The share of N replaced by P that gives TiTaN2 (P4/mmm) a chosen volume per atom

Here, LDA calculations in VASP 6.6.1 locate the share of N replaced by P that gives TiTaN2 (P4/mmm) a volume per atom of 15.2 Å³ to within 0.3 Å³. Only the settings 0, 25, 50, 75 and 100 % are available for this search.

A first run at 50 % returns 12.7 Å³. That falls short of the target. To learn which way to go, a second run at 100 % follows and returns 15.2 Å³. With this result inside the tolerance, the search concludes after two runs.